For ZrHfSn2Te8 (single layer), the biaxial strain in its plane is sought that yields a work function of 5.08 eV, with a tolerance of 0.01 eV. Answers are obtained from PBEsol calculations carried out with GPAW. Runs could be performed exclusively at -1.5, -0.75, 0, +0.75 and +1.5 %, and no intermediate settings were considered.

We begin at 0 %, which gives 5.00 eV.

The value lies below the target. To establish the direction of change, a second run at -0.75 % is made, giving 4.95 eV.

From a linear estimate through the last two points, the target is expected near +1.20 %. We therefore run at +1.5 %, the closest available setting, and obtain 5.09 eV.

With this result inside the tolerance, the search is complete after three runs in total.